The goal is a volume per atom of 21.548 Å³ for Mg2CdAsP (P3m1), within 0.050 Å³. We look for the biaxial strain in the (0001) plane that gives it. The runs use PBE in VASP 6.6.1. Nothing between the listed points is computed. The available settings are -1.2, 0, +1.2 and +2.4 %.

The first run is at 0 %. It gives 21.229 Å³. Right now we are too low. From physics, stretching a crystal usually gives it more volume. So the next run should use +1.2 %. That run gives 21.570 Å³. That result falls inside the tolerance. The search ends here, with two runs in total.